# Screening crystals that contain tantalum for a target mean nearest-neighbour distance

Goal: a mean nearest-neighbour distance of 2.629 Å, within 0.040 Å, among 16 crystals that contain tantalum. Candidates are run singly with MACE-MPA-0 in MACE. The table gives the known mean atomic mass of every candidate.

```
candidate    structure  mean atomic mass (u)
LaTaSi2O8        I-4m2                 42.00
MgTaNbO6       P-42_1m                 43.79
TaAs         NiAs type                127.94
TaAu            P4/nmm                188.96
TaSb2           I4/mcm                141.49
HfTa3Se3O5        Pmm2                 86.52
ZrHfTa2O8         Pmmm                 63.30
Y2TaNbO8          Pnc2                 48.30
TaBiSe2O2         Cmmm                 96.64
TaNbO5              Pm                 50.55
Ti2TaAl3Co6       Pmm2                 59.27
LuTaSi2O8          I-4                 45.01
TiTaSi4           C2/m                 56.86
TaAgO3             R3c                 67.36
ZrTa5N6           C2/m                 90.00
Ta3Ru3N4          P4mm                 90.21
```

Earlier results for crystals that contain tantalum mostly pair a higher mean atomic mass with a larger mean nearest-neighbour distance. The next candidate is chosen on that basis.

1. MgTaNbO6 is calculated first and gives 2.008 Å.
2. The value is too low. TaAs, whose mean atomic mass is higher at 127.94 u, gives 2.612 Å.

Search complete: TaAs, with 2.612 Å, after two runs.